Finding a match in electron affinity among films with (110) faces

Here's a search through 9 films with (110) faces for an electron affinity of 4.797 eV (tolerance 0.090 eV). Each electron affinity is an r2SCAN calculation in VASP, done one candidate at a time. For each candidate, the mean nearest-neighbour distance is already available from earlier calculations:

| candidate | crystal structure | film | mean nearest-neighbour distance (Å) |
|---|---|---|---|
| LiMgAs(110) | half-Heusler | 4.4 Å | 2.572 |
| MgSe(110) | zinc blende | 8.4 Å | 2.511 |
| SiN2(110) | Pa-3 | 9.4 Å | 1.599 |
| ZnS(110) | zinc blende | 9.5 Å | 2.288 |
| InCuSe2(110) | I-42d | 8.2 Å | 2.417 |
| Ga2InP3(110) | Cmc2_1 | 3.9 Å | 2.318 |
| BP(110) | zinc blende | 9.6 Å | 1.927 |
| LaSO(110) | Cmce | 10.9 Å | 2.216 |
| SrMgSe2(110) | P4/mmm | 14.8 Å | 2.831 |

For films with (110) faces, earlier results suggest that those with a larger mean nearest-neighbour distance mostly have a smaller electron affinity. That helps narrow down which candidate to try.

The first calculation is for LaSO(110). It gives 1.597 eV. That's below the target. Next is SiN2(110), whose mean nearest-neighbour distance is smaller at 1.599 Å, and it gives 4.787 eV. This crystal fits 4.797 eV, which means the search is over after two runs.